Which of these 13 crystals of space group P6_3mc has a minimum direct gap of 0.965 eV, within 0.200 eV? The minimum direct gap is calculated with HSE06@PBE in GPAW, one candidate at a time. The crystal structures were relaxed with PBE before these calculations. Here is the mean atomic mass of every candidate, known beforehand:

| candidate | mean atomic mass (u) |
|---|---|
| NbInC2 | 57.94 |
| CdS | 72.23 |
| SiSn6O8 | 57.89 |
| H4NF | 6.17 |
| CaHClO | 23.13 |
| Cd2HgS3 | 86.93 |
| AlPO4 | 20.33 |
| Be2HgS3 | 52.47 |
| NbTlC2 | 80.33 |
| LiZnSb | 64.69 |
| MgTe | 75.95 |
| CdSe | 95.69 |
| K6ZnTe4 | 73.67 |

The choice is guided by earlier results for crystals of space group P6_3mc, where the minimum direct gap is mostly smaller when the mean atomic mass is higher.

1. The first candidate is Be2HgS3, with a minimum direct gap of 2.003 eV.
2. That is too high, so next comes a crystal with a higher mean atomic mass: LiZnSb, at 64.69 u. It gives 0.941 eV.

So this is the crystal we were looking for.